At what biaxial strain in the (001) plane does the strain normal to the plane of Al7As6P (Imm2) come to 0.46 %, within 0.10 %? Calculations with PBE in GPAW 26.7.0 provide the answer. I could run the calculations only at the following settings: -1, -0.5, +0.5 and +1 %.

I began at +1 %, which gave −0.96 %. It is known that a crystal that is stretched in a plane usually gets thinner across it. Because the current value was too low, this pointed to +0.5 % as the next setting, and the run there gave −0.48 %. A straight line through the last two runs reaches the target at about −0.48 %. The nearest available setting is −0.5 %, and it gave 0.47 %. This falls within the tolerance, and the search was complete.